Which of 10 crystals that contain molybdenum has a formation energy of -0.29 eV/atom, within 0.03 eV/atom? We calculate the formation energy for one candidate at a time, with PBEsol in GPAW. For each candidate, the mean nearest-neighbour distance comes from earlier calculations. They are listed here.

\begin{tabular}{lrr}
\hline
candidate & structure & mean nearest-neighbour distance (Å) \\
\hline
PtMo2 & R32 & 2.7480 \\
WMoSi3Ge & Cm & 2.6005 \\
Ta2MoN3 & P-6 & 2.0611 \\
MoSiGe & Fdd2 & 2.5821 \\
MoC & WC type & 2.1793 \\
RuMo2N3 & P-6m2 & 2.1184 \\
ZrMoN2 & R-3m & 2.2002 \\
MoAs & P6\_3/mmc & 2.5339 \\
NbW2Mo & P2/m & 2.7349 \\
ZrMo2 & cubic Laves & 2.8147 \\
\hline
\end{tabular}

Earlier results for crystals that contain molybdenum show a pattern. Those with a larger mean nearest-neighbour distance mostly have a higher formation energy. This guides the choice of the next candidate. For ZrMo2, the first candidate, the formation energy is -0.14 eV/atom. To bring the value down, we need a smaller mean nearest-neighbour distance. NbW2Mo has 2.7349 Å and gives -0.07 eV/atom. Against expectation, NbW2Mo moved the value away from the target. The mean nearest-neighbour distance is only part of the story. We keep looking. To bring the value down, we need a smaller mean nearest-neighbour distance. MoSiGe has 2.5821 Å and gives -0.31 eV/atom. That does it. MoSiGe gives -0.31 eV/atom, within range of -0.29 eV/atom.